Let us ask at what pressure the lattice parameter a of CoRuSi4 (R-3m) equals 3.75 Å, allowing a tolerance of 0.01 Å. The answer comes from calculations with PET-OMat-S, made in UPET. Calculations are available only at the following settings: 0, 5, 10 and 20 GPa.

The first run, at 0 GPa, gives 3.79 Å.
It helps here to recall that pressure usually shortens the lattice parameters. The value obtained so far is too high, so the next run uses 5 GPa, on the side this indicates, and yields 3.75 Å.
This is close enough to the target, and no further run is needed.